Finding the share of Ge replaced by Sn that gives ZnGeO3 (Ibam) a chosen band gap

For ZnGeO3 (Ibam), I searched for the share of Ge replaced by Sn that gives a band gap of 1.857 eV within 0.050 eV, using calculations with PBE in VASP. I could only run the calculations at 0, 25, 50, 75 and 100 %.

For a starting point I chose 50 %. This gave 1.744 eV. The value was below the target, but with only one run I did not know in which direction to change the setting. I therefore tried 0 % next and got 2.321 eV.

The target lay between the results at 0 % and 50 %, so I tried 25 %, which lies between them. It gave 1.984 eV. Neither 25 % nor 50 % gives a result within the tolerance of the target, although the target of 1.857 eV lies between their results and the two settings are neighbours. The best I could get was 1.744 eV with 50 %. A straight line between the two results reaches the target at roughly 38 %.